Among 9 crystals that contain aluminium, we seek one whose formation energy is −0.36 eV/atom, within 0.03 eV/atom. Calculations with r2SCAN in VASP 6.6.1 check the candidates one at a time. The mean nearest-neighbour distance of every candidate is already known from earlier calculations. Here they are.

| candidate | structure | mean nearest-neighbour distance (Å) |
|---|---|---|
| YAl2GaN4 | P-42m | 1.97 |
| Al2InSi3C3N3 | P31m | 1.86 |
| GaAl3As4 | Amm2 | 2.46 |
| Y2Sc4AlGaN8 | P1 | 2.15 |
| AlIr3 | Cu3Au type | 2.71 |
| Al4As3P | R3m | 2.42 |
| Al5GaP2N4 | P3m1 | 1.98 |
| AlGaPN | Pmm2 | 2.07 |
| Al3Ga3SbAs5 | Cm | 2.47 |

The choice follows a trend seen in earlier results for crystals that contain aluminium. In these crystals, the formation energy mostly rises with the mean nearest-neighbour distance. A larger mean nearest-neighbour distance usually means a higher formation energy.

1. YAl2GaN4 comes first. It gives −1.25 eV/atom.
2. That is too low. So the next crystal should have a larger mean nearest-neighbour distance. We pick Al3Ga3SbAs5, with 2.47 Å. It gives −0.47 eV/atom.
3. To bring the value up, we need a larger mean nearest-neighbour distance. AlIr3 has 2.71 Å and gives −0.37 eV/atom.

This crystal is the one that was sought, and the search stops.